Target: a minimum direct gap of 1.855 eV for MgGeN2 (R-3m), within 0.050 eV, reached by adjusting the biaxial strain in the (0001) plane. Each run is a PW91 calculation in VASP 6.6.1. The available settings are limited to -1.5, 0, +1.5 and +3 %.

First, 0 % is tried, giving 2.672 eV.

This is too high. With one run, the direction is not yet known, so a second run is made at +1.5 %, giving 2.350 eV.

A straight line through the two latest results meets the target at about +3.8 %. The setting +3 % is taken as nearest and gives 1.859 eV.

This is close enough to the target. The search was completed in three runs.

The table below lists the runs described above, in the sequence in which they were performed.

| strain (%) | minimum direct gap (eV) |
|---|---|
| 0 | 2.672 |
| 1.5 | 2.350 |
| 3 | 1.859 |